We require a crystal, from 15 crystals that contain zinc, whose minimum direct gap is 1.64 eV (tolerance 0.08 eV). Each candidate is calculated in turn with VASP at the HSE03 level. Structural relaxation was carried out separately, with r2SCAN, prior to these calculations.

Each candidate's mean atomic mass is known in advance, as shown here.

| candidate | structure | mean atomic mass (u) |
|---|---|---|
| CdZnS2 | Pmn2_1 | 60.48 |
| ZnSO4 | F-43m | 26.91 |
| LiZnP | half-Heusler | 34.43 |
| Zn4CdSe2S3 | R3m | 62.81 |
| ZnHgTeSe | P3m1 | 118.14 |
| InGaZnO4 | Imma | 44.85 |
| ScZn4AlO7 | P6_3/mmc | 34.27 |
| ZnCdSe2 | Pmn2_1 | 83.93 |
| Zn4TeSe2S | Cm | 72.39 |
| MgZnO2 | R3m | 30.42 |
| ZnCd3Se2S2 | Cm | 78.08 |
| Zn2AgBO4 | I-42m | 39.18 |
| ZnCdTe2 | R3m | 108.25 |
| ZnPbTeS | R3m | 108.06 |
| ZnCdTe2 | Pmn2_1 | 108.25 |

Past results for crystals that contain zinc suggest that a higher mean atomic mass mostly means a smaller minimum direct gap, and this is used to guide the search. First candidate: CdZnS2, giving a minimum direct gap of 2.39 eV. Being too high, this points towards a higher mean atomic mass. The candidate ZnCd3Se2S2, with a mean atomic mass of 78.08 u, gives 1.75 eV. The last two results, joined by a straight line, point to a mean atomic mass of about 81.11 u. ZnCdSe2, with 83.93 u, is the closest remaining candidate and gives 1.64 eV. That identifies the crystal sought. The search is complete after three runs.